Ga3AlN4 (Cm): uniaxial stress against strain along [001] under uniaxial stress

Which strain along [001] under uniaxial stress brings the uniaxial stress of Ga3AlN4 (Cm) to -3.464 GPa? We accept results within 0.700 GPa. Each run is done with VASP at the PBEsol level. The list of possible settings is fixed: -2.4, -1.2, +1.2 and +2.4 %. Runs at other settings are not possible.

Starting point: +2.4 %. This gives 7.040 GPa. The last result is too high. The relevant physics is that more stretching needs more tensile stress. -1.2 % lies on the side this suggests. Its result is -3.538 GPa. This matches -3.464 GPa within the tolerance. No further runs are needed. Interpolated between the runs, the setting for exactly -3.464 GPa is about -1.17 %.